Our goal is a crystal with an effective hole mass of 1.72 mₑ, within 0.08 mₑ, among 12 crystals of space group C222_1. With PBEsol in VASP, we calculate one candidate at a time until we find one.

The following table shows the band gap for each candidate, as obtained in earlier calculations.

| candidate | band gap (eV) |
|---|---|
| Lu3TaO7 | 3.3 |
| CsCuCl3 | 0.4 |
| SiCO4 | 6.4 |
| Ga2InN3 | 0.8 |
| AlGaInAs3 | 0.5 |
| AlGaInP3 | 1.5 |
| BaTiO3 | 2.0 |
| Ga2CuPSeS | 0.3 |
| NaLiAl2S4 | 3.4 |
| GaPO4 | 4.6 |
| SiS2 | 2.5 |
| NaLiAl2Se4 | 2.5 |

Since earlier results for crystals of space group C222_1 show that those with a larger band gap mostly have a larger effective hole mass, we let the band gap guide our choice.

As a first candidate we take Ga2CuPSeS, which gives 0.20 mₑ. The result lies below the target. Following the rule of thumb, we pick a crystal whose band gap is larger, namely Lu3TaO7 (3.3 eV), and obtain 1.70 mₑ. That makes this crystal the one sought, and no further candidates need to be checked.